### Which of the crystals that contain zirconium has the transverse speed of sound we want

The task is to find, among 13 crystals that contain zirconium, one with a transverse speed of sound of 3.691 km/s, give or take 0.070 km/s. Candidates are calculated one by one with MACE-MPA-0 in MACE. Earlier calculations already give the volume per atom of each candidate, as the table below shows.

```
candidate,structure,volume per atom (Å³)
Ba4Zr2SnPbO12,I4/mmm,15.48
ZrTaSiC,R3m,15.03
ZrSi3Ge2N8,C2/m,10.04
ZrZnCu2Se4,I-42m,23.91
ZrHf3O8,P2/m,12.89
ZrHf4C4N,R3m,12.48
La4ZrHf3O14,R-3m,14.41
Zr7Pb2O16,R-3,13.34
MgZrTa2O8,P2,12.05
Zr2Hf3CN4,R3m,12.02
ZrHf2CN2,I4mm,12.04
ZrTi2TaSi4,Pm,15.67
Zr2HfSi3C6,P31m,13.32
```

Among crystals that contain zirconium, a larger volume per atom has usually gone together with a lower transverse speed of sound. That pattern steers the search.

For Ba4Zr2SnPbO12, the first crystal calculated, the transverse speed of sound is 3.314 km/s. Too low, so we turn to a smaller volume per atom, choosing La4ZrHf3O14 (14.41 Å³), which gives 3.425 km/s. Joining the last two results with a straight line gives a volume per atom of about 11.85 Å³ for the target, and among the remaining crystals Zr2Hf3CN4 (12.02 Å³) lies nearest. Its result is 3.723 km/s. This crystal is the one the search set out to find.